# Biaxial strain in the (001) plane required for a target band gap in SiGeO4 (Cmmm)

This record addresses the following question: at which biaxial strain in the (001) plane does the band gap of SiGeO4 (Cmmm) reach 2.79 eV, within 0.02 eV? The answer is determined by calculations with PBE in GPAW 26.7.0. Calculations are available only at the following settings: -1.5, -0.75, 0, +0.75 and +1.5 %.

Starting at 0 %, the value obtained is 2.60 eV. This is below the target. Since one run does not show which direction to take, a second run is made at +0.75 %, giving 2.52 eV. A straight line through the last two runs reaches the target at about -1.78 %. The nearest available setting is -1.5 %, which gives 2.79 eV. The search therefore ends, having required three runs in total.